### Screening point defects in crystals that contain arsenic for a specified change in volume per atom

The target is a change in volume per atom of 1.3 %, within 0.1 %, among 11 point defects in crystals that contain arsenic. Calculations with r2SCAN in the unnamed plane-wave code were done for one candidate at a time. The distance to the site's neighbours of each candidate is already known from earlier calculations and is listed in the table below.

```json
[
  {"candidate": "ZnSnAs2", "crystal structure": "I-42d", "defect": "S-doped, cell of 32 atoms", "mean distance to neighbours (Å)": 2.55},
  {"candidate": "BaZnCuAs2", "crystal structure": "I-4m2", "defect": "11.1% Ni", "mean distance to neighbours (Å)": 2.33},
  {"candidate": "LuAsO4", "crystal structure": "I4_1/amd", "defect": "Ge-doped, cell of 48 atoms", "mean distance to neighbours (Å)": 1.75},
  {"candidate": "Al4Ga2Sb5As", "crystal structure": "P3m1", "defect": "Mg-doped, cell of 48 atoms", "mean distance to neighbours (Å)": 2.74},
  {"candidate": "Ga2In2Sb3As", "crystal structure": "R3m", "defect": "Zn-doped, cell of 32 atoms", "mean distance to neighbours (Å)": 2.61},
  {"candidate": "In2AsP", "crystal structure": "Pmn2_1", "defect": "Sb-doped, cell of 32 atoms", "mean distance to neighbours (Å)": 2.77},
  {"candidate": "GaInBiAs", "crystal structure": "R3m", "defect": "Zn-doped, cell of 28 atoms", "mean distance to neighbours (Å)": 2.57},
  {"candidate": "AlGa2SbAs2", "crystal structure": "P3m1", "defect": "12.5% Zn", "mean distance to neighbours (Å)": 2.53},
  {"candidate": "YAlAsP", "crystal structure": "Pmm2", "defect": "Te-doped, cell of 32 atoms", "mean distance to neighbours (Å)": 2.88},
  {"candidate": "In6SbAs5", "crystal structure": "Pm", "defect": "Si-doped, cell of 24 atoms", "mean distance to neighbours (Å)": 2.58},
  {"candidate": "AlIn5As6", "crystal structure": "Cm", "defect": "16.7% Sn", "mean distance to neighbours (Å)": 2.75}
]
```

In earlier results for point defects in crystals that contain arsenic, the distance to the site's neighbours and the change in volume per atom mostly rise together, with a larger distance to the site's neighbours going with a larger change in volume per atom, and this guided the choice. The search started with Zn-doped Ga2In2Sb3As, giving a change in volume per atom of -2.0 %. The value is below the target, so the next candidate has a larger distance to the site's neighbours. This is Te-doped YAlAsP (2.88 Å), which gives 1.7 %. Based on a straight line through the last two results, the distance to the site's neighbours needed is about 2.85 Å. The closest remaining candidate is Sb-doped In2AsP (2.77 Å), giving 1.3 %. The result is within the tolerance of the target, which means this is the crystal being looked for. The search took three runs.